The question was which of 9 crystals of two elements had a minimum direct gap of 3.6 eV, within 0.1 eV. It was answered by PBE calculations in Quantum ESPRESSO 7.5, one candidate after another. The structures used here had first been relaxed with rev-vdW-DF2. Each candidate's mean atomic mass was known beforehand, as listed here.

```
candidate	structure	mean atomic mass (u)
GeO	Cmc2_1	44.31
CdS	NiAs type	72.23
WS2	P6_3/mmc	82.65
GeSe	Pnma	75.80
SnO	Pmn2_1	67.35
BN	P6_3/mmc	12.41
BN	R3m	12.41
BN	Fmm2	12.41
MoSe2	P6_3/mmc	84.63
```

The choice of the next candidate was guided by earlier results for crystals of two elements: in these, a higher mean atomic mass was mostly found together with a smaller minimum direct gap.

The first calculation, for CdS, gave a minimum direct gap of 0.6 eV.

The result was below the target, and the next candidate was chosen with a lower mean atomic mass. This was BN (P6_3/mmc) (12.41 u), which gave 3.6 eV.

This crystal satisfied the target within the tolerance, and no further candidates were checked.